Among 15 crystals of space group I4/mmm, a crystal with a mean nearest-neighbour distance of 2.5138 Å, within 0.0300 Å, is sought. Candidates are calculated one after another with HSE06, using the unnamed code.

The table below gives the known mean atomic mass of every candidate.

| candidate | mean atomic mass (u) |
|---|---|
| SrO2 | 39.9 |
| ZrPt8 | 183.5 |
| P2SeO2 | 34.6 |
| VAl3 | 33.0 |
| Pt2Si | 139.4 |
| Zn2AlCu5 | 59.4 |
| RuMo2 | 97.7 |
| Nb8Cr | 88.4 |
| CoGe2 | 68.1 |
| AuPt3 | 195.6 |
| Ti3C2N | 30.3 |
| Pt2Mo | 162.0 |
| Pd8Mo | 105.3 |
| GaNi4Sn2Sb | 83.0 |
| Cu3Ag | 74.6 |

Earlier results for crystals of space group I4/mmm show that those with a higher mean atomic mass mostly have a larger mean nearest-neighbour distance. This guides the choice of candidates. The search starts with ZrPt8, for which the calculation gives 2.7860 Å. Because the result lies above the target, the choice falls on a crystal with a lower mean atomic mass, namely Pd8Mo (105.3 u). The calculated value is 2.6766 Å. To bring the result down, a candidate with a lower mean atomic mass is needed. The next calculation is for Cu3Ag, with a mean atomic mass of 74.6 u, and gives 2.6695 Å. Since the value exceeds the target, the next candidate should have a lower mean atomic mass. The calculation for SrO2, whose mean atomic mass is 39.9 u, gives 1.8464 Å. A linear estimate through the last two points indicates a mean atomic mass of about 68.0 u for the target. The remaining candidate nearest to this is CoGe2, at 68.1 u, which gives 2.5002 Å. With this result inside the tolerance, the search identifies this crystal as the one sought.